Finding a crystal with a given density of states near the Fermi level among crystals of space group C2/m that contain selenium

Which of 13 crystals of space group C2/m that contain selenium has a density of states near the Fermi level of 0.665 states/eV per atom, within 0.020 states/eV per atom? We calculated the density of states near the Fermi level with PBEsol in GPAW, one candidate at a time.

Earlier calculations provide the mean nearest-neighbour distance for all candidates. The table lists them.

```
candidate    mean nearest-neighbour distance (Å)
Zn4TeSe2S                                 2.5541
Cr3Se4                                    2.4959
V3Se4                                     2.4619
Cd4TeSe2S                                 2.7549
Cd4Te2SeS                                 2.8058
V2CoSe4                                   2.3978
Zn4Te2SeS                                 2.6193
Cd3SnTe2Se2                               2.8592
TaPt2Te2Se4                               2.5821
Nb5Se2S2                                  2.5240
RuSe4                                     2.4289
Cd4TeSeS2                                 2.7180
FeCo2Se4                                  2.3487
```

We guided the choice by a trend seen in earlier results for crystals of space group C2/m that contain selenium. Those with a larger mean nearest-neighbour distance mostly show a lower density of states near the Fermi level.

For RuSe4, the first candidate, the density of states near the Fermi level is 0.301 states/eV per atom.

The result falls short of the target. FeCo2Se4, with its smaller mean nearest-neighbour distance of 2.3487 Å, gives 0.677 states/eV per atom.

This crystal meets the target of 0.665 states/eV per atom, and the search ends.